At which pressure does the lattice parameter c of In3SbP2 (I-4m2) come to 18.44 Å, within 0.03 Å? We answer this with SevenNet-l3i5 calculations in SevenNet. Runs are possible only at 0, 1.5, 3 and 4.5 GPa.

At 1.5 GPa, the first run gives 18.67 Å. The value so far is too high. Since pressure usually shortens the lattice parameters, the next run used 3 GPa, which gave 18.53 Å. By a straight line through the last two points, the target lies near 4.0 GPa. At 4.5 GPa, the closest available, the result is 18.38 Å. The target of 18.44 Å lies between the results for 3 GPa and 4.5 GPa, which are neighbouring settings, but neither result is within tolerance. The closest is 4.5 GPa, with 18.38 Å. A straight line between the two results reaches the target at about 3.9 GPa.

All runs described above, in the order made:

| pressure (GPa) | c (Å) |
|---|---|
| 1.5 | 18.67 |
| 3 | 18.53 |
| 4.5 | 18.38 |